Among 14 crystals that contain indium, one with a minimum direct gap of 0.888 eV, within 0.100 eV, is sought. Candidates are calculated one at a time with r2SCAN in the unnamed plane-wave code. The table lists the mean nearest-neighbour distance of each candidate from earlier calculations.

| candidate | structure | mean nearest-neighbour distance (Å) |
|---|---|---|
| Ga2In3As3P2 | R3m | 2.50 |
| In6As5P | Cm | 2.62 |
| Ga4In3P7 | R3m | 2.40 |
| GaIn2As2P | I-4m2 | 2.52 |
| NaLiIn4Ag2S8 | C2 | 2.50 |
| InAgS2 | I-42d | 2.50 |
| MgGaInO4 | R3m | 1.98 |
| Ga3InO6 | R3 | 1.95 |
| AlIn5As2P4 | Cm | 2.49 |
| Sr2VInS6 | Pmm2 | 2.45 |
| In2Ag2SeS3 | C2 | 2.51 |
| ScGaIn2O6 | P-6m2 | 2.03 |
| GaInS3 | P6_3/mmc | 2.46 |
| Al2GaInSb4 | P-4m2 | 2.69 |

For crystals that contain indium, earlier results link a larger mean nearest-neighbour distance to lower values of minimum direct gap in most cases, which guides the choice of candidate.

First comes NaLiIn4Ag2S8, which gives 1.635 eV.

This is more than the target, which points toward a larger mean nearest-neighbour distance. Al2GaInSb4, with 2.69 Å, gives 0.857 eV.

The search therefore ends here with the crystal sought.